This entry determines, by calculations with PBE in SIESTA, the biaxial strain in the (001) plane that brings the density of TiNbGe2 (Cmmm) to 7.09 g/cm³ within 0.01 g/cm³. Results can be obtained at -1.5, -1, -0.5 and 0 % and at no other setting.

The search begins at 0 %, which gives 7.06 g/cm³.

Given that stretching a crystal usually lowers its density, a value that is too low points towards -0.5 %. The run at that setting gives 7.10 g/cm³.

This falls within the tolerance of the target, so the search ends.